The target is a band gap of 4.007 eV, within 0.200 eV, among 14 crystals that contain tin. The band gap is obtained for one candidate at a time from G0W0@PBE calculations in VASP. The crystal structures used here had previously been relaxed with r2SCAN.

The known mean atomic masses of the candidates are listed in the table below.

```
candidate      structure  mean atomic mass (u)
MgSnO3              P4mm                  38.2
HfSn3O8            P-42m                  55.2
Mg2Sn       antifluorite                  55.8
Sn4Te2SeS             Pm                 105.1
MgHfZnSnO6            R3                  48.3
Si5SnC6               C2                  27.6
WSnO5                 Pm                  54.6
HfSn3O8             Cmmm                  55.2
Sc2ZnSnN4             Pm                  41.3
SiSn         zinc blende                  73.4
HfSnO4              Cmmm                  60.2
ZnCdSn2O6             R3                  51.1
Hf3SnO8            Pm-3m                  65.2
Ti2SnO6               C2                  34.5
```

Within crystals that contain tin, earlier results show a smaller band gap mostly accompanying a higher mean atomic mass, which guides the selection. Starting with Sn4Te2SeS, the calculation gives a band gap of 0.965 eV. This is too low, so a crystal with a lower mean atomic mass is taken next: Hf3SnO8, whose mean atomic mass is 65.2 u. It gives 1.608 eV. The result lies below the target. Moving to a lower mean atomic mass, the next candidate is Ti2SnO6, at 34.5 u, and it gives 5.653 eV. A straight line through the last two results puts the target at a mean atomic mass of about 47.0 u. MgHfZnSnO6 comes nearest among those left, at 48.3 u. It gives 4.902 eV. A straight line through the last two results puts the target at a mean atomic mass of about 64.7 u. Of the remaining candidates, HfSnO4 comes nearest (60.2 u), and it gives 3.979 eV. Having reached the target after five runs, the search ends with this crystal.